**Finding the biaxial strain in the (0001) plane that gives BaAlGeH (P3m1) a chosen elastic constant C11**

We want to find the biaxial strain in the (0001) plane at which the elastic constant C11 of BaAlGeH (P3m1) reaches 114.5 GPa, within 1.0 GPa. To answer this, we run PBEsol calculations in Quantum ESPRESSO. The settings open to us are limited to -2, -1, 0, +1 and +2 %, so only these can be considered.

We begin at 0 %, which gives 129.5 GPa.

Since the result is too high and one run does not show which way to move, a second run follows at +1 %. It yields 121.8 GPa.

A linear estimate from the last two runs points to about +1.9 %. The nearest setting we can use is +2 %, and it gives 114.6 GPa.

Since this falls within the tolerance, the search ends after three runs.